The task is to determine the strain along [010] under uniaxial stress that brings the mean nearest-neighbour distance of NiPd5Ge3 (Amm2) to 2.4596 Å ± 0.0009 Å, by calculations with PBEsol in VASP 6.6.1. Results can be obtained at 0, +1.2, +2.4 and +3.6 %, but not at intermediate settings.

A first calculation at 0 % yields 2.4536 Å. The value so far is too low. Since stretching a crystal usually moves its atoms apart, the next setting is +2.4 %. It gives 2.4663 Å. A linear estimate from the last two results puts the target near +1.1 %. The closest setting available, +1.2 %, gives 2.4591 Å. This is within the tolerance, and the search ends.